Sought: the biaxial strain in the (0001) plane that gives SnBi4Te7 (P-3m1) a strain normal to the plane of -1.1 % ± 0.2 %. Method: LDA. Program: CP2K. Calculations are available only at -1.5, -0.75, +0.75 and +1.5 %.

The search begins at -0.75 % with a result of 0.8 %.

The result is too high. The next setting, +0.75 %, was taken on the side indicated by the fact that a crystal that is stretched in a plane usually gets thinner across it. It gave -0.8 %.

The value moved toward the target without reaching it, so the setting is taken further, to +1.5 %. Result: -1.6 %.

The search ends without a match. Settings +0.75 % and +1.5 % are neighbours and their results enclose -1.1 %, yet both fall outside the tolerance. Closest: +0.75 %, -0.8 %. Interpolated setting for the target: about +1.03 %.